Finding a crystal with a set effective electron mass among crystals that contain hydrogen

The task is to find which of 12 crystals that contain hydrogen has an effective electron mass of 4.0 mₑ, within 0.1 mₑ. The effective electron mass is calculated for one candidate at a time, with HSE06+D3 in VASP.

The band gap of each candidate is known from earlier calculations. The table lists these values.

```
candidate  structure  band gap (eV)
H4SeCN2     P2_12_12            4.0
GeH3F         P2_1/c            7.1
H4CSN2       P-42_1m            4.9
SiH9C3Cl      P2_1/m            7.2
H3CF          P2_1/c            9.0
SiH3F         P2_1/c            7.6
H6C8S           P2_1            3.5
H15C14SO         P-1            1.6
SnH9C3Br      P2_1/m            5.7
H27C17S          P-1            3.6
H4C5          P2_1/c            4.0
H5C5N3O          P-1            3.8
```

Within crystals that contain hydrogen, the effective electron mass is mostly smaller where the band gap is larger. This rule from earlier results directs the search. The first run is for GeH3F. It gives 0.6 mₑ. The value is below the target. The next candidate should have a smaller band gap. H6C8S has 3.5 eV, and it gives 6.3 mₑ. A linear estimate from the last two results gives a band gap of about 5.0 eV. The closest remaining candidate is H4CSN2, with 4.9 eV. Its result is 1.7 mₑ. Too low a value calls for a smaller band gap. The next candidate is H5C5N3O, at 3.8 eV. The result is 2.0 mₑ. This result is too low. A crystal with a smaller band gap is therefore next. This is H27C17S, with a band gap of 3.6 eV. It gives 4.0 mₑ. The result matches the target of 4.0 mₑ within the tolerance. The search ends with this crystal.